This search looked for a crystal among 11 crystals that contain hydrogen whose band gap was 0.560 eV to within 0.100 eV. Each candidate was calculated separately with PBEsol in VASP 6.6.1.

The candidates and their known mean atomic mass were as follows.

```
candidate      structure  mean atomic mass (u)
YH3C3O6              R3m                  17.2
MnHSe2              Cmcm                  53.5
RbNaH2            P4/mmm                  27.6
Li4HI3             Pm-3m                  51.2
Ba3Al3Si2GeH3         R3                  52.1
TlHO2               Pa-3                  59.3
Rb2GaAuH6          Fm-3m                  44.4
Cs2MnH5F            I4mm                  38.3
CaH2Se3CCl          C2/m                  40.8
Cu2HIO              Pnma                  54.2
Ag2PdH2           I4/mmm                  64.8
```

Earlier results for crystals that contain hydrogen showed that those with a higher mean atomic mass mostly had a smaller band gap. This guided the choice of candidates. The first candidate was Li4HI3, with a band gap of 3.321 eV. The value was too high. The search moved to a higher mean atomic mass with Ag2PdH2 (64.8 u), which gave 0.000 eV. The last two results, joined by a straight line, suggested a mean atomic mass of about 62.5 u. The next run was therefore for TlHO2, at 59.3 u, and gave 0.000 eV. To bring the value up toward the target, MnHSe2 was taken next for its lower mean atomic mass of 53.5 u. The result was 0.000 eV. The result was below the target, so the next candidate had a lower mean atomic mass. This was Ba3Al3Si2GeH3 (52.1 u), which gave 0.647 eV. This crystal was accepted as the one sought, which ended the search.